**Biaxial strain in the (010) plane required for a target mean nearest-neighbour distance of Ga4AgAu (Pmn2_1)**

The biaxial strain in the (010) plane is sought at which Ga4AgAu (Pmn2_1) has a mean nearest-neighbour distance of 2.6568 Å within 0.0020 Å. Each run is a PBEsol calculation in SIESTA. Settings other than -0.8, 0, +0.8 and +1.6 % are not available.

The first run, at -0.8 %, gives 2.6473 Å.

With the value too low and given that stretching a crystal usually moves its atoms apart, the next run uses 0 %. It gives 2.6581 Å. The result is within the tolerance, so the search stops here, after two runs.